Screening crystals of three elements for a target band gap

This example shows how to search 10 crystals of three elements for a band gap of 0.68 eV, to within 0.10 eV, by calculating the band gap of one candidate at a time with r2SCAN+D3(BJ) in VASP. Note for beginners: the structures were not relaxed with the same method. That step was done beforehand with PBE. The mean atomic mass is already known for all the candidates. It is listed below.

| candidate | structure | mean atomic mass (u) |
|---|---|---|
| Ga3In4As7 | R3m | 85.2 |
| Hg4Te3Se | R3m | 158.0 |
| Zn2CuO3 | P6_3mc | 40.4 |
| Lu4Te3O3 | Cm | 113.1 |
| CdAuSb | half-Heusler | 143.7 |
| Bi2SeO2 | I4/mmm | 105.8 |
| Si3GeO8 | P2/m | 23.7 |
| Li4AgCl5 | R-3m | 31.3 |
| Ga3AlN4 | R-3m | 36.5 |
| In4SbAs3 | Pmm2 | 100.7 |

Earlier results for crystals of three elements show that those with a higher mean atomic mass mostly have a smaller band gap. We use this to guide our choice.

First, CdAuSb: the calculation gives 0.00 eV. Too low. Following the rule of thumb, we move to a lower mean atomic mass and try Bi2SeO2 (105.8 u), which gives 0.74 eV. This is close enough, so this crystal is our answer after two runs.